The biaxial strain in the (001) plane that gives Hf2TiN3 (Immm) a chosen volume per atom

At which biaxial strain in the (001) plane does the volume per atom of Hf2TiN3 (Immm) come to 11.29 Å³, within 0.02 Å³? Calculations with PET-OMat-S in UPET 0.3.1 answer this. Only the settings -1.6, -0.8, 0, +0.8 and +1.6 % are available for this search.

The initial setting is 0 %, and the result is 11.08 Å³. The value so far is too low. Since stretching a crystal usually gives it more volume, the search moves to +0.8 %, which gives 11.19 Å³. By a linear estimate from the last two runs, the target lies at about +1.53 %. At the nearest setting, +1.6 %, the result is 11.30 Å³. This meets the target of 11.29 Å³ within the tolerance, so no further run follows.